For ScAlO3 (R3), we search for the biaxial strain in the (0001) plane that gives a volume per atom of 10.040 Å³, within 0.009 Å³. Each run uses rigid-ion Morse in LAMMPS. We can run the calculations only at -1.5, -1, -0.5 and 0 %.

We start at 0 % and get 10.104 Å³. The current value is too high. Physics tells us that stretching a crystal usually gives it more volume. On that basis we pick -0.5 % next and get 10.043 Å³. This lies within the tolerance, so the search stops here after two runs.